From a set of 12 films with (100) faces, a crystal with an ionisation energy of 8.1 eV is sought, with a tolerance of 0.1 eV. The ionisation energy is computed for one candidate at a time using LDA in SIESTA.

The table below lists the previously calculated band gap for each of the candidates.

| candidate | crystal structure | film | band gap (eV) |
|---|---|---|---|
| CaMnO3(100) | Pnma | 5.3 Å | 0.53 |
| GeSn(100) | Pmna | 6.4 Å, H-capped | 0.88 |
| Cd3Br4F2(100) | I4/mmm | 15.8 Å | 1.81 |
| GaInTeS(100) | Pmn2_1 | 8.2 Å | 0.49 |
| AlGaInAs3(100) | – | 8 Å, As at the surface | 1.01 |
| Pb2SeS(100) | P4/nmm | 8.6 Å | 0.95 |
| SrCu2S2(100) | I4/mmm | 11.2 Å | 0.42 |
| ZnHg2Te2Se(100) | Imm2 | 4.4 Å | 1.59 |
| ZnSiO3(100) | C2/m | 11.8 Å | 1.74 |
| SnO2(100) | I4_1/amd | 6.0 Å | 0.98 |
| TiO2(100) | Pbcn | 4.6 Å | 3.08 |
| CuBiSeO(100) | P4/nmm | 3.9 Å | 0.47 |

Among films with (100) faces, a larger band gap has mostly been found together with a higher ionisation energy in earlier results, and the search is directed accordingly.

The first candidate is CuBiSeO(100), whose ionisation energy comes out as 4.1 eV. Being below the target, this result points to a crystal with a larger band gap. TiO2(100), whose band gap is 3.08 eV, gives 8.1 eV. This crystal meets the criterion, and no further candidates need to be examined.